Using PET-MAD-S 1.6 in UPET, we look for the strain along [0001] under uniaxial stress that brings the lattice thermal conductivity at 300 K of ZnBeS2 (R3m) to 28.4 W/(m K), with a tolerance of 0.1 W/(m K). The available settings are limited to 0, +0.5, +1 and +1.5 %.

At +1.5 %, the first calculation yields 27.6 W/(m K). The value from the first run, made at one end of the range of settings, is too low. The remaining candidates all lie on one side of it. Taking +1 % next, we get 28.0 W/(m K). The last two runs, joined by a straight line, put the target at roughly +0.50 %. At +0.5 %, the closest setting to that, the result is 28.4 W/(m K). This is close enough to the target, and no further runs are needed.

The following table gathers every run described so far, listed in the order they were made.

| strain (%) | lattice thermal conductivity at 300 K (W/(m K)) |
|---|---|
| 1.5 | 27.6 |
| 1 | 28.0 |
| 0.5 | 28.4 |